We seek, among 10 crystals of space group Pmmm, a crystal whose Debye temperature is 334.4 K, to within 8.0 K. Candidates are calculated one after another with PET-OMAD-S in UPET 0.3.1.

The table below lists the volume per atom of each candidate, as known from earlier calculations.

```
candidate    volume per atom (Å³)
Ti2NbVPdSi3                  14.1
V2SiGe                       13.3
ZrTaGe2                      17.5
ZrTaSi2                      16.4
TiSi3O8                       8.5
ZrWSi2                       15.8
Ta3NbC4                      11.0
LiLaGeP2                     18.7
Ti2NbVSi4                    14.2
Ta3Al5                       16.0
```

Among crystals of space group Pmmm, a larger volume per atom has in earlier results mostly gone together with a lower Debye temperature. The search draws on this tendency.

The search starts with ZrTaGe2. The result is 304.6 K.

The value lies below the target. A smaller volume per atom is called for, and ZrTaSi2, at 16.4 Å³, gives 335.8 K.

This lies within the tolerance. This crystal is the one that was sought.